This search looks for the strain along [110] under uniaxial stress that brings the maximum zone-centre phonon frequency without LO shift of B2AsN (P-4m2) to 840.5 cm⁻¹ within 0.3 cm⁻¹. All runs use PBEsol in VASP 6.6.1. We can run the calculations at -3, -1.5, 0, +1.5 and +3 %, and at no other settings.

A first run at 0 % comes out at 836.0 cm⁻¹. Since the value is too low and a single run gives no direction, +1.5 % is tried next, with a result of 830.1 cm⁻¹. From the last two runs, a straight line puts the target at about -1.1 %. Closest to that is -1.5 %, with a result of 839.9 cm⁻¹. Not far enough yet. Continuing in the same direction to -3 % gives 840.6 cm⁻¹. At -3 %, the result of 840.6 cm⁻¹ lies within the tolerance, so the search ends after four runs. Exactly 840.5 cm⁻¹ would correspond to about -2.79 %, interpolated between the runs.